# Target band gap: a search over crystals of space group I-4m2 that contain oxygen

Which of 14 crystals of space group I-4m2 that contain oxygen has a band gap of 3.9 eV, within 0.2 eV? We compute the band gap one candidate at a time with r2SCAN in VASP 6.6.1.

The mean nearest-neighbour distance of each candidate is known from earlier calculations and listed below.

```
candidate   mean nearest-neighbour distance (Å)
ThHfSi2O8                                1.7375
NbAlSiGeO8                               1.7290
SiO2                                     1.6137
SnSbO4                                   2.0889
TiSiO4                                   1.7953
Hf2WSiO8                                 1.8181
LuTaSiGeO8                               1.7651
MgZn4O5                                  1.9718
CdCo4O5                                  1.9919
TiVO4                                    1.9165
Th2SiGeO8                                1.8106
Ti2CO2                                   1.8804
TaNbB2O8                                 1.5690
Zr2SiSnO8                                1.8397
```

Among crystals of space group I-4m2 that contain oxygen, a larger mean nearest-neighbour distance has mostly gone with a smaller band gap in earlier results. The choice follows this.

The first candidate is TiSiO4, with a band gap of 2.4 eV. Below the target, hence NbAlSiGeO8 next, whose mean nearest-neighbour distance of 1.7290 Å is smaller. Result: 3.8 eV. The result is within tolerance, so this is the crystal sought, and the search ends after two runs.